# Selecting from crystals of space group P-3m1 by band gap

Using G0W0@LDA in ABINIT, the band gap is calculated for candidates from 9 crystals of space group P-3m1 in turn until one lies within 0.30 eV of 5.35 eV. Before the present calculations, each structure was relaxed with PBE+D3(BJ).

For each candidate, the mean atomic mass is available in advance:

```
candidate  mean atomic mass (u)
TiSnS4                     49.1
ZrSnS4                     56.4
HfSnSe4                   102.2
MgH2O2                     11.7
GeO2                       34.9
ZrHfS4                     66.3
In2S3                      65.2
CaH2O2                     14.8
MoTeS                      85.2
```

The candidates are crystals of space group P-3m1. For such crystals of space group P-3m1, earlier results link a higher mean atomic mass with a smaller band gap in most cases. The choice relies on this link.

The first candidate is TiSnS4, with a band gap of 1.03 eV.

Since the value is below the target, a crystal with a lower mean atomic mass is chosen next. This is MgH2O2 (11.7 u), which gives 7.61 eV.

Joining the two most recent results by a straight line indicates a mean atomic mass of about 24.5 u. Among those left, CaH2O2 (14.8 u) lies nearest and gives 6.96 eV.

The result is too high, so the next candidate has a higher mean atomic mass: GeO2, at 34.9 u. It gives 5.19 eV.

With this result the target of 5.35 eV is met, and the search stops after four runs.